Which of the films with (010) faces that contain sulfur has the wanted ionisation energy

Question: which of 8 films with (010) faces that contain sulfur has an ionisation energy of 5.783 eV, within 0.060 eV? We calculate the ionisation energy with r2SCAN in the unnamed code, one candidate at a time. The table lists the mean nearest-neighbour distance of every candidate, taken from earlier calculations.

```
candidate,crystal structure,film,mean nearest-neighbour distance (Å)
SnPb4Te2S3(010),I4mm,12.5 Å,2.8216
Sc2TeS2(010),Immm,7.6 Å,2.5833
Mg2Zn4Te3S3(010),Cm,6.2 Å,2.3734
BaSrZn2S2O2(010),Amm2,5.8 Å,2.1934
SrSnS3(010),Pnma,3.9 Å,2.4930
InAgS2(010),Pna2_1,12.3 Å,2.4618
Cd4PbS5(010),C2/m,5.8 Å,2.6618
Ga4CdBi4S(010),R3m,8.9 Å,2.6248
```

The choice is guided by earlier results for films with (010) faces that contain sulfur, in which a larger mean nearest-neighbour distance mostly meant a lower ionisation energy.

SrSnS3(010) first. Its ionisation energy is 6.791 eV.

Too high. So next a crystal with a larger mean nearest-neighbour distance: Cd4PbS5(010), whose mean nearest-neighbour distance is 2.6618 Å. It gives 4.887 eV.

A linear estimate puts the required mean nearest-neighbour distance at about 2.5824 Å. Among the remaining crystals Sc2TeS2(010), at 2.5833 Å, is nearest. Its result is 5.591 eV.

After three runs, the search ends without a match. The rule behind the search, together with the results, puts the mean nearest-neighbour distance of the wanted crystal between 2.4930 Å and 2.5833 Å, and no candidate we have not yet tried lies in that interval. The nearest result was for Sc2TeS2(010), with 5.591 eV.